Using PET-OMAD-S in UPET, we vary the biaxial strain in the (001) plane for Ti6AlNi (Pm-3) until its mean nearest-neighbour distance comes to 2.4656 Å, within 0.0010 Å. Only the settings -1, -0.5, 0, +0.5 and +1 % are available for runs.

Starting at 0 %, we get 2.4623 Å. So far the result is too low, and stretching a crystal usually moves its atoms apart. That points to +1 % as the next setting. It gives 2.4684 Å. A straight line through the two latest results hits the target at about +0.54 %. The closest setting is +0.5 %, with a result of 2.4652 Å. The run at +0.5 % gives 2.4652 Å, which meets the target of 2.4656 Å. This took three runs.